Which of 10 crystals that contain arsenic has a density of 4.3 g/cm³, within 0.1 g/cm³? Candidates are calculated one at a time, using PET-MAD-S 1.6 in UPET 0.3.1.

The table below gives the known mean atomic mass of each candidate.

<table>
<tr><th>candidate</th><th>mean atomic mass (u)</th></tr>
<tr><td>Al4AsN3 (Cm)</td><td>28.1</td></tr>
<tr><td>BaGa2As2 (P2_1/c)</td><td>85.3</td></tr>
<tr><td>GaIn6As7 (R3m)</td><td>91.6</td></tr>
<tr><td>PbSbAsO6 (P312)</td><td>55.5</td></tr>
<tr><td>In5Sb4As (R3m)</td><td>113.6</td></tr>
<tr><td>Ga6AsP5 (P3m1)</td><td>54.0</td></tr>
<tr><td>Nb4AsP3 (C2)</td><td>67.4</td></tr>
<tr><td>B5As2N3 (R3m)</td><td>24.6</td></tr>
<tr><td>Ga2In2SbAs3 (Pmm2)</td><td>89.5</td></tr>
<tr><td>B3SbAsP (P3m1)</td><td>43.3</td></tr>
</table>

Earlier results for crystals that contain arsenic show a trend. Those with a higher mean atomic mass mostly have a higher density. This guides the choice.

1. First up: In5Sb4As, with a calculated density of 5.6 g/cm³.
2. The result exceeds the target. So the search moves to a lower mean atomic mass, picking BaGa2As2 (85.3 u). The result is 5.5 g/cm³.
3. That is too high. The next candidate has a lower mean atomic mass: Ga6AsP5, at 54.0 u. It gives 4.3 g/cm³.

This is the crystal sought. The search ends after three runs.